Adjusting biaxial strain in the (001) plane to reach a target volume per atom in In4Ni (Ccce)

The question is at which biaxial strain in the (001) plane the volume per atom of In4Ni (Ccce) reaches 24.15 Å³, within 0.07 Å³. Calculations with PBE in VASP are used to answer it. Calculations could be carried out only at the following settings: -1, 0, +1 and +2 %.

Starting at 0 %, the calculation yielded 23.55 Å³. It is known that stretching a crystal usually gives it more volume. As the present value is too low, the search moved to +1 %, which gave 24.11 Å³. The target is thus met within the tolerance, and the search concludes.